I looked for the biaxial strain in the (0001) plane that brings the minimum direct gap of ScAlGa2O6 (R3) to 4.37 eV, within 0.02 eV, using PBEsol in VASP and trying one setting after another. I should add that I can only run the calculations at -2.25, -1.5, -0.75 and 0 % and at nothing in between.

The first run, at -2.25 %, gave 4.52 eV.

With the first run at the very end of the range and its value too high, there was just one direction left to go. -0.75 % came next and gave 4.36 eV.

Since this lies within the tolerance, the search was complete after two runs.